# Screening crystals that contain silicon by density

Which of 15 crystals that contain silicon reaches a density of 2.763 g/cm³, within 0.200 g/cm³? We answer this with PET-MAD-S 1.6 in UPET 0.3.1, calculating one candidate at a time.

We already know the mean atomic mass of every candidate, as the following table shows.

| candidate | mean atomic mass (u) |
|---|---|
| Ti3TaSi2Ge2 (Pmmm) | 66 |
| SnSiO4 (F-43m) | 35 |
| SiGe5 (Imm2) | 65 |
| Hf2Mo3SiCN3 (Imm2) | 73 |
| Si3N4 (P31c) | 20 |
| Nb2Si3C5 (R3m) | 33 |
| W2SiGeO8 (Cmm2) | 50 |
| Si6SnPb (R3m) | 62 |
| HfSi5N8 (Pm) | 31 |
| Si4Ge3C (Pm) | 43 |
| HgSiBi2 (P3m1) | 162 |
| Si3Sn4C (P3m1) | 71 |
| NbSi7C8 (P3m1) | 24 |
| HfSi2N4 (Pm) | 42 |
| Si4C (I-4m2) | 25 |

The search draws on a trend from earlier results: crystals that contain silicon with a higher mean atomic mass mostly have a higher density.

1. First, we calculate Si6SnPb and obtain 4.281 g/cm³.
2. To bring the value down, the next candidate is SnSiO4, with a lower mean atomic mass of 35 u. It gives 2.631 g/cm³.

This meets the target: SnSiO4 gives 2.631 g/cm³.